Finding the strain along [001] under uniaxial stress at which Zn5Se2S3 (Cm) has a desired mean nearest-neighbour distance

The aim was to find the strain along [001] under uniaxial stress at which Zn5Se2S3 (Cm) attained a mean nearest-neighbour distance of 2.3683 Å within 0.0006 Å. Calculations were performed with PET-MAD-S 1.6 in UPET. Only the settings 0, +1, +2 and +3 % were available for the calculations.

At 0 %, the initial run resulted in 2.3589 Å.

The next step followed from the fact that stretching a crystal usually moves its atoms apart. Given that the value so far was too low, +2 % was evaluated and produced 2.3679 Å.

This met the target of 2.3683 Å within the tolerance, completing the search after two runs.